**Finding the strain along [1-100] under uniaxial stress that gives MnCo2 (CdI2 type) the volume per atom we want**

Here we're looking for the strain along [1-100] under uniaxial stress that gives MnCo2 (CdI2 type) a volume per atom of 10.085 Å³, within 0.007 Å³. The calculations are done with PBEsol in VASP 6.6.1. We can only run it at -1, 0, +1 and +2 %, so those are the settings to pick from.

The first run, at 0 %, gives 9.982 Å³.

We know that stretching a crystal usually gives it more volume. With the current value too low, the sensible next step is +2 %, and that gives 10.081 Å³.

So we're within the tolerance, and that ends the search.